The aim is to establish the biaxial strain in the (0001) plane for which the minimum direct gap of WMoSe2S2 (P3m1) lies within 0.02 eV of 1.15 eV. To this end, runs at several settings were made with optB88-vdW in Quantum ESPRESSO 7.5. Before these calculations, the structures were relaxed with a different method, PBE+D3(BJ). Calculations can be performed only at the following settings: 0, +1.5, +3 and +4.5 %.

The initial run is made at +4.5 %. It gives 1.04 eV. A value that is too low at the extreme setting used first confines the search to one side. Accordingly, the next run is made at +1.5 % and gives 1.30 eV. On a linear estimate from the preceding two runs, the target should be met near +3.2 %. The next run is at +3 %, the nearest setting available, and gives 1.16 eV. This result agrees with the target of 1.15 eV within the tolerance, and the search ends after three runs.